Which of 11 crystals that contain hafnium has a maximum zone-centre phonon frequency without LO shift of 570.86 cm⁻¹, within 10.00 cm⁻¹? The maximum zone-centre phonon frequency without LO shift is calculated with SevenNet-l3i5 in SevenNet, one candidate at a time. Already available for all candidates is the mean atomic mass:

| candidate | structure | mean atomic mass (u) |
|---|---|---|
| HfTa3O8 | Cmmm | 70.78 |
| HfZnF6 | Fm-3m | 44.73 |
| HfGeO4 | F-43m | 52.52 |
| Hf3V2N5 | Immm | 70.74 |
| Hf5Al2C3 | R-3m | 98.24 |
| Ba2HfNbO6 | P4/mmm | 64.21 |
| Sr2HfPbO6 | P4/mmm | 65.69 |
| Mg2ZrHfSi2 | P-3m1 | 62.42 |
| HfTa3C2N2 | P3m1 | 96.67 |
| Sr2HfSnO6 | I4/m | 56.84 |
| Zr2HfCN2 | Immm | 66.83 |

The choice is guided by earlier results for crystals that contain hafnium: a higher mean atomic mass mostly means a lower maximum zone-centre phonon frequency without LO shift. The first candidate is HfTa3O8, with a maximum zone-centre phonon frequency without LO shift of 489.18 cm⁻¹. Below the target, so a lower mean atomic mass is needed: Ba2HfNbO6, at 64.21 u, gives 643.42 cm⁻¹. The last two results, joined by a straight line, point to a mean atomic mass near 67.30 u. Zr2HfCN2, at 66.83 u, comes nearest and gives 572.19 cm⁻¹. This matches 570.86 cm⁻¹ within the tolerance, so this crystal is the one looked for.